Using VASP 6.6.1 with PBE, we calculate the mean nearest-neighbour distance of 11 crystals that contain yttrium one by one until one comes to 2.92 Å, within 0.04 Å.

For every candidate, the mean atomic mass is known beforehand and given below.

```
candidate         mean atomic mass (u)
YPdC2 (Amm2)                     54.84
YScTi2O6 (P3m1)                  32.56
YSc4N5 (Immm)                    33.88
Y3AlIn2N6 (P4mm)                 50.62
LaYAl2O6 (Pm)                    37.78
Y2ScZn8In (Pmm2)                 71.72
Y3ScCu4 (Im-3m)                  70.73
YVCoCu (Amm2)                    65.58
Y2AgGe2 (P4/mbm)                 86.19
YGe2Pb2 (P-3m1)                 129.71
YScInN3 (Imm2)                   48.45
```

Earlier results for crystals that contain yttrium show that those with a higher mean atomic mass mostly have a larger mean nearest-neighbour distance. This guides the choice of candidates.

The calculation for Y2AgGe2, the first candidate, yields a mean nearest-neighbour distance of 2.76 Å.

The result falls short of the target. We move to a higher mean atomic mass and take YGe2Pb2 (129.71 u), which yields 2.89 Å.

This crystal falls within the tolerance and is therefore the match. The search took two runs.